Among 9 crystals of space group P-43m that contain arsenic, the aim is to find one whose shear modulus equals 27.87 GPa to within 1.00 GPa. Candidates are calculated one after another with PET-MAD-S 1.6 in UPET 0.3.1.

For each candidate, the volume per atom is known from earlier calculations and is given below.

| candidate | volume per atom (Å³) |
|---|---|
| In4SbAs3 | 29.967 |
| Al3InAs4 | 24.188 |
| AlIn3As4 | 26.912 |
| Ga4AsP3 | 20.847 |
| Ga4SbAs3 | 24.298 |
| InB3As4 | 17.102 |
| B4SbAs3 | 14.786 |
| Ga4As3P | 22.161 |
| Al4SbAs3 | 24.517 |

For crystals of space group P-43m that contain arsenic, earlier results indicate that the volume per atom and the shear modulus mostly move in opposite directions: a larger volume per atom tends to accompany a smaller value of shear modulus. The choice of candidates follows this. The first candidate is Ga4As3P, with a shear modulus of 42.43 GPa. The result lies above the target. The search therefore moves to Al4SbAs3, whose volume per atom is larger at 24.517 Å³, and obtains 36.66 GPa. A straight line through the last two results places the target at a volume per atom of about 28.106 Å³. Of the remaining candidates, AlIn3As4 comes closest with 26.912 Å³, and it gives 28.26 GPa. The crystal therefore meets the requirement, and no further candidate is examined.